## Finding the pressure that gives In2BiSb (P4mm) the required volume per atom

This search finds the pressure that brings the volume per atom of In2BiSb (P4mm) to 25.40 Å³, with a tolerance of 0.20 Å³. All runs were done with PBE+D3(BJ) in the unnamed code. Only the settings 0, 1.5, 3 and 6 GPa can be used here, so any value in between has to be judged from these runs.

We start at 3 GPa. This gives 26.74 Å³. The current value is too high, and pressure lowers the volume per atom. This points to 6 GPa as the next setting. The run gives 25.46 Å³. That result is close enough to the target, and the search ends.